For SiC (Imm2), the biaxial strain in the (001) plane is sought that gives a volume per atom of 10.3 Å³, with a tolerance of 0.1 Å³. All runs use PET-OMat-S in UPET 0.3.1. The protocol allows calculations at -4.5, -3, -1.5 and 0 % and at no intermediate or further settings.

Run 1, at 0 %, gives 11.1 Å³. The current result is too high. It is known that stretching a crystal usually gives it more volume, so the search moves to -1.5 %, where the value is 10.8 Å³. Estimate (straight line through the last two runs): about -4.0 %. Next run at -4.5 %, nearest available. Result: 10.3 Å³. That lies within the tolerance, and no further runs are needed.